At what thickness of a film with (110) faces does InP (zinc blende) reach a minimum direct gap of 1.30 eV, within 0.04 eV? Calculations with PBEsol in VASP can answer that, as follows. The set of settings is fixed at 4.2, 8.4, 12.5 and 16.7 Å, and runs outside that set are not possible.

The first run, at 16.7 Å, gives 0.97 eV. At an end of the range, the first value was too low. There is nothing further out to try, so the search steps inward to 8.4 Å, where the value is 1.28 eV. That is within tolerance of the target, so the search stops here.